The aim of this part was to find the share of Hf replaced by Ti at which the volume per atom of Zr3Hf3N4 (Cm) reached 13.12 Å³, within 0.06 Å³. To answer this, calculations were run with PBEsol in VASP 6.6.1. Because runs were possible at 0, 33.3, 66.7 and 100 % only, the search was restricted to this set of settings.

A first run was made at 100 %. It gave 12.75 Å³. With the first result too low at the outermost setting, only one direction was left to search. I then ran 66.7 %, and it gave 13.09 Å³. This was within the tolerance of the target, so the search ended.